**Selecting from crystals of space group P-43m by longitudinal speed of sound**

Of 12 crystals of space group P-43m, the aim was to identify one with a longitudinal speed of sound of 4.89 km/s, to within 0.20 km/s. The longitudinal speed of sound was obtained with PET-OMat-S+D3(BJ) in UPET, candidate by candidate. The following table lists the known mean atomic mass of each candidate.

```
candidate  mean atomic mass (u)
Zn4Te3Se                   90.4
Ga3InSb4                  101.4
Al4As3P                    45.5
SiSn3C4                    54.0
Ga3AlAs4                   67.0
Cd4Te3Se                  113.9
Si3SnC4                    31.4
In4Sb3P                   106.9
AlIn3N4                    53.4
Hg4Te3Se                  158.0
Mg4Te3Se                   69.9
Hg4TeS3                   128.3
```

Among crystals of space group P-43m, earlier results had shown that a higher mean atomic mass was mostly accompanied by a lower longitudinal speed of sound. I used this to choose the next candidate.

1. The calculation for Zn4Te3Se, the first candidate, gave 3.75 km/s.
2. As the result lay below the target, Ga3AlAs4 was taken next for its lower mean atomic mass of 67.0 u, and it gave 4.99 km/s.

With this result the crystal being looked for had been found, after two runs.